The aim is to find the strain along [001] under uniaxial stress at which the transverse strain of SrNb2PbO6 (P4/mmm) reaches 0.195 %, within 0.040 %, using PET-MAD-S 1.6 calculations in UPET. At present, the calculations can be carried out at -2, -1, +1 and +2 % only.

Starting at -2 %, the calculation gives 0.447 %. So far the result is too high. It is known that a crystal that is stretched in one direction usually shrinks across it. Following this, the search moves to +1 % and obtains -0.227 %.

From the last two runs, a straight line puts the target at about -0.9 %. Closest to that is -1 %, with a result of 0.220 %. Here the result falls within the tolerance around the target 0.195 %, and the search ends.